For LiVAsO5 (Pnma), the strain along [100] under uniaxial stress is varied until the band gap comes to 0.34 eV within 0.01 eV. Method: PBE, program: VASP. The available settings are limited to -0.75, 0, +0.75 and +1.5 %.

At +0.75 %, 0.41 eV is obtained. Too high, but one run does not show which way to go. At 0 %, 0.38 eV is obtained. By a straight line through the two latest results, the target lies at about −1.00 %. The run at −0.75 %, nearest to it, gives 0.34 eV. This falls within the tolerance, so no further settings were tried.